The minimum direct gap of BeO (P4_2/mnm) is to reach 10.29 eV, within 0.01 eV, by choice of the strain along [100] under uniaxial stress. Runs use HISS in the unnamed plane-wave code. Geometries come from a prior relaxation with r2SCAN. The settings open to calculation are 0, +1.5, +3 and +4.5 %, and no others.

The first run, at 0 %, gives 10.36 eV.

The result of the first run, made at an end of the range, is too high. Only settings on one side are left, and +3 % comes next, giving 10.19 eV.

By a straight line through the last two runs, the target lies near +1.2 %. At +1.5 %, the nearest available setting, the result is 10.29 eV.

This meets the target within the tolerance. The search ends after three runs.